**Searching crystals that contain nitrogen for a wanted band gap**

I looked for a band gap of 0.57 eV, within 0.07 eV, among 10 crystals that contain nitrogen. Each candidate was calculated in turn, using rSCAN in VASP.

Here are the candidates with their known mean atomic masses:

| candidate | structure | mean atomic mass (u) |
|---|---|---|
| NbWCN | P3m1 | 75.7 |
| Hf2CN | R-3m | 95.7 |
| BN | wurtzite | 12.4 |
| Sn3N4 | P6_3/m | 58.9 |
| AlGaIn2N4 | Pm | 47.8 |
| Ga3AsN4 | P3m1 | 42.5 |
| ScGaN2 | R-3m | 35.7 |
| Ru2N | R-3m | 72.0 |
| GaInN2 | P-4m2 | 53.1 |
| YSc3In2N6 | Amm2 | 44.8 |

Among crystals that contain nitrogen, a higher mean atomic mass mostly goes with a smaller band gap. That guides the choice here.

First up was Hf2CN. The result was 0.00 eV. That falls short. A crystal with a lower mean atomic mass should help, so I ran Ru2N, whose mean atomic mass is 72.0 u. It gave 0.00 eV. That is too low, so I picked a crystal with a lower mean atomic mass: Sn3N4, at 58.9 u. It gave 0.55 eV. This one fits, so I stopped here.